The question addressed here is which of 12 sheets that contain sulfur has an energy above the bulk of 0.358 J/m², within 0.010 J/m². The energy above the bulk is calculated with r2SCAN+D3(BJ) in VASP, one candidate at a time. The table below gives, for each candidate, the mean nearest-neighbour distance from earlier calculations.

\begin{tabular}{lrr}
\hline
candidate & form & mean nearest-neighbour distance (Å) \\
\hline
WTeS & 2 layers & 2.5226 \\
InS & single layer & 2.5214 \\
Nb2PdSe3S3 & single layer & 2.4409 \\
Cu2TeS & 4 layers & 2.3579 \\
Zr2Se3S & 3 layers & 2.6246 \\
Zr2Hf3S10 & 2 layers & 2.5413 \\
In6TeSe2S3 & single layer & 2.5820 \\
WMoTe2S2 & 3 layers & 2.5024 \\
ZrHf3Se3S5 & single layer & 2.5699 \\
W2TeSe2S & single layer & 2.5018 \\
Zr2PtSnS8 & single layer & 2.4702 \\
Nb2PdS6 & single layer & 2.4000 \\
\hline
\end{tabular}

For sheets that contain sulfur, earlier results indicate that the energy above the bulk is mostly lower where the mean nearest-neighbour distance is larger. The choice of the next candidate follows this.

Starting with W2TeSe2S, the calculation gives an energy above the bulk of 0.451 J/m². As the value exceeds the target, the next candidate is chosen with a larger mean nearest-neighbour distance. This is Zr2Hf3S10 (2.5413 Å), which yields 0.350 J/m². The search is complete, since this crystal meets the target, 0.358 J/m².